At which strain along [010] under uniaxial stress does VPt (Pmma) have a uniaxial stress of −8.6 GPa, within 0.8 GPa? The calculations below, done with PBEsol in the unnamed code, answer this. Settings other than -1.6, -0.8, +0.8 and +1.6 % cannot be run.

At +1.6 %, the first run gives 7.4 GPa. The value so far is too high. Since more stretching needs more tensile stress, the next run was +0.8 %, which gave 3.9 GPa. The linear estimate from the last two runs is about −2.06 %. The closest setting available is −1.6 %, giving −8.8 GPa. That is within the tolerance of the target, so the search ends here.